### Sheets that contain copper: screening by ionisation energy

The ionisation energy of 10 sheets that contain copper is calculated one candidate at a time, with PBE+D3(BJ) in VASP, until one comes within 0.07 eV of 5.42 eV. The table below lists the mean nearest-neighbour distance of each candidate as obtained in earlier calculations.

| candidate | form | mean nearest-neighbour distance (Å) |
|---|---|---|
| LiCuBr2 | 2 layers | 2.4811 |
| CuCl2 | 3 layers | 2.2836 |
| LiHf2CuSe5 | 2 layers | 2.5572 |
| CuAuO4F2 | 2 layers | 1.6299 |
| CuAgI2 | 2 layers | 2.7050 |
| CuTeBr | 2 layers | 2.4965 |
| CuI | 3 layers | 2.5941 |
| GaCuBr4 | single layer | 2.5637 |
| Cu2WS4 | 2 layers | 2.2607 |
| Cu2WSe2S2 | 2 layers | 2.2965 |

Previous results for sheets that contain copper show mean nearest-neighbour distance and ionisation energy varying in opposite directions in most cases, those with a larger mean nearest-neighbour distance having a lower ionisation energy. This was used to direct the search.

1. The first candidate is LiHf2CuSe5, with a calculated ionisation energy of 4.58 eV.
2. To raise the result, a candidate with a smaller mean nearest-neighbour distance is selected: Cu2WS4 (2.2607 Å), giving 5.69 eV.
3. From the last two results, a linear estimate gives a mean nearest-neighbour distance of roughly 2.3328 Å. The nearest remaining candidate, Cu2WSe2S2, has 2.2965 Å and gives 5.40 eV.

As the result lies within the tolerance, the search ended with this crystal.